Using UPET 0.3.1 with PET-OMat-S, we look for the biaxial strain in the (100) plane at which the volume per atom of HfPtSi2 (Pmn2_1) comes to 15.303 Å³, to within 0.040 Å³. Sampling is restricted to -3, -1.5, 0, +1.5 and +3 %, with nothing in between.

A first calculation at +1.5 % returns 15.892 Å³. So far the result is too high. Because stretching a crystal usually gives it more volume, the search turns to 0 %. The run there gives 15.678 Å³. A straight line through the last two runs reaches the target at about -2.6 %. The nearest available setting, -3 %, gives 15.296 Å³. This falls within the tolerance, so the search for 15.303 Å³ ends with three runs.